The target is a mean nearest-neighbour distance of 2.2441 Å for HfTa2Nb2C5 (Imm2), with a tolerance of 0.0010 Å. The setting varied is the biaxial strain in the (001) plane. Each run uses PBE in VASP. Calculations are available only at 0, +1, +2 and +3 %.

At +3 %, the first run gives 2.2639 Å. A result that is too high calls for a change of setting. The change is chosen because stretching a crystal usually moves its atoms apart. +1 % is taken next. It yields 2.2517 Å. The last two runs define a straight line. It meets the target at about -0.2 %. The next run is at 0 %, the nearest available setting, and gives 2.2435 Å. This is within the tolerance. The search ends here.